Target minimum direct gap for ZnS (zinc blende): search over biaxial strain in the (001) plane

For ZnS (zinc blende), the biaxial strain in the (001) plane is varied until the minimum direct gap comes to 3.690 eV within 0.010 eV. Runs use PySCF with PBEsol0. All calculations use structures relaxed earlier with PBEsol. Runs are possible only at 0, +0.8, +1.6 and +2.4 %.

The first run, at 0 %, gives 3.766 eV.

The first run was made at an end of the range, and its value exceeds the target. This leaves settings on one side only, and +1.6 %, run next, gives 3.618 eV.

Drawing a straight line through the last two runs puts the target at about +0.82 %. The run at +0.8 %, nearest to it, gives 3.690 eV.

This is within the tolerance, so the search ends.

All runs from the steps above are collected here in the order of execution.

```
strain (%)  minimum direct gap (eV)
0                             3.766
1.6                           3.618
0.8                           3.690
```